# Which of the crystals of space group P4/mmm meets a target mean nearest-neighbour distance

The task is to find which of 13 crystals of space group P4/mmm has a mean nearest-neighbour distance of 2.1102 Å, to within 0.0200 Å. Calculations with SevenNet-0 in SevenNet give the mean nearest-neighbour distance of one candidate at a time.

The following table gives the known mean atomic mass of all candidates.

| candidate | mean atomic mass (u) |
|---|---|
| SrZrTi2O6 | 37 |
| SrZnSn2O6 | 49 |
| Sr2ZrTaO6 | 54 |
| Ti2SnPbO6 | 52 |
| Na2TaNbO6 | 42 |
| NaLaTi2O6 | 35 |
| Ba2Ti3PbO9 | 51 |
| KHf2AlO6 | 52 |
| W3MoO12 | 52 |
| Mg2HfNbO6 | 42 |
| Ca2ScTaO6 | 40 |
| MnFeNi6 | 58 |
| Al2CoCu | 44 |

For crystals of space group P4/mmm, earlier results link a higher mean atomic mass to a larger mean nearest-neighbour distance in most cases, and the search relies on this link.

The search starts with Mg2HfNbO6, whose mean nearest-neighbour distance comes out at 2.1590 Å.

Too high, so we pick a crystal with a lower mean atomic mass. The choice is Ca2ScTaO6, at 40 u, which gives 2.1236 Å.

This crystal is the one the search looks for, so the search ends.